### Exercise: the pressure that gives NaCl (rock salt) a chosen volume per atom

At what pressure is the volume per atom of NaCl (rock salt) equal to 18.1 Å³, within 0.2 Å³? We answer with PBE+D3(BJ) runs in SIESTA 5.4.2. We may compute the crystal at 0, 2, 4, 6 and 8 GPa and at no other setting.

Run 1, at 0 GPa, gives 21.9 Å³. Because pressure lowers the volume per atom, a result that is too high calls for 2 GPa next. It gives 20.6 Å³. Drawing a straight line through the last two points puts the target near 5.8 GPa. We run the nearest setting, 6 GPa, and get 18.8 Å³. A straight line through the last two runs reaches the target at about 7.6 GPa. The nearest available setting is 8 GPa, which gives 18.2 Å³. Close enough to 18.1 Å³, within the tolerance. Done.

The following table summarizes every run described above, in order.

| pressure (GPa) | volume per atom (Å³) |
|---|---|
| 0 | 21.9 |
| 2 | 20.6 |
| 6 | 18.8 |
| 8 | 18.2 |